Among 9 crystals with the zinc-blende structure, we look for a minimum direct gap of 1.87 eV, give or take 0.09 eV. The candidates are calculated one after another using SCAN in GPAW. The table below gives the known mean atomic mass of each candidate.

| candidate | mean atomic mass (u) |
|---|---|
| GeC | 42.3 |
| CuI | 95.2 |
| BP | 20.9 |
| BAs | 42.9 |
| SiC | 20.0 |
| ZnTe | 96.5 |
| GaN | 41.9 |
| ZrC | 51.6 |
| AlAs | 51.0 |

We let earlier results for crystals with the zinc-blende structure guide the choice. In those, the ones with a higher mean atomic mass mostly have a smaller minimum direct gap. For BP, the first candidate, we obtain 3.79 eV. We need to come down, so we try a higher mean atomic mass: AlAs at 51.0 u, which gives 2.54 eV. With the result above the target, the next choice is ZrC, which has a higher mean atomic mass of 51.6 u. Its result is 0.75 eV. This search ends without a hit. The guiding rule, together with the three runs made, suggests a mean atomic mass somewhere from 51.0 u to 51.6 u, yet every candidate left to try sits outside that range. The nearest value came from AlAs, at 2.54 eV.